**Locating the biaxial strain in the (11-20) plane that gives GaAlN2 (P3m1) a chosen minimum direct gap**

Target: a minimum direct gap of 4.3 eV for GaAlN2 (P3m1), within 0.1 eV. The setting varied is biaxial strain in the (11-20) plane, and each run uses GLLB-SC in GPAW 26.7.0. The geometries used were relaxed with PBEsol in advance. Runs can be performed only at -1, 0, +1 and +2 %.

The first run, at 0 %, gives 4.6 eV.

As the value is too high and the direction is not yet known, the next run is at +1 %. It yields 4.3 eV.

This is within the tolerance, so the search ends.